This section looks for a defect formation energy of 1.9 eV, within 0.3 eV, among 10 silicon vacancies. We compute the defect formation energy of each candidate separately, with SevenNet-0 in SevenNet.

Earlier calculations provide the outward shift of the neighbours for each candidate, as listed in the table.

```
candidate  crystal structure                                                defect  mean outward shift of neighbours (Å)
Si                   diamond                          Si vacancy, cell of 31 atoms                                -0.162
Si5Ge                   P3m1           Si vacancy (site 7 of 10), cell of 35 atoms                                -0.172
SiGe5                   P3m1                          Si vacancy, cell of 23 atoms                                -0.541
Si3Ge                    R3m  Si vacancy (next to 1 Ge and 3 Si), cell of 27 atoms                                -0.180
MoSiC2                  P3m1            Si vacancy (site 1 of 2), cell of 31 atoms                                 0.141
Si5Sn                    P-1            Si vacancy (site 3 of 5), cell of 23 atoms                                -0.430
Ti2NbSi2              P4/mbm                          Si vacancy, cell of 29 atoms                                -0.018
HfSi4GeN8                I-4                          Si vacancy, cell of 27 atoms                                 0.187
W4Si5Ge3                  Pm            Si vacancy (site 5 of 5), cell of 23 atoms                                -0.011
SiGe2Sn                P-4m2                          Si vacancy, cell of 31 atoms                                -0.307
```

Earlier results for silicon vacancies show that those with a larger outward shift of the neighbours mostly have a higher defect formation energy. This guides the choice of candidate.

First comes the Si vacancy in Si5Sn. Its result is 1.2 eV.

This lies below the target. We therefore try the Si vacancy in SiGe2Sn, whose outward shift of the neighbours is larger, at -0.307 Å. Its result is 1.1 eV.

For the Si vacancy in SiGe2Sn, the value moved away from the target, contrary to the rule of thumb. The outward shift of the neighbours alone does not decide the result. We continue. Since the result is too low, the Si vacancy in Si3Ge comes next. Its outward shift of the neighbours of -0.180 Å is larger. The calculation gives 2.1 eV.

This crystal meets the target of 1.9 eV. No more candidates need testing.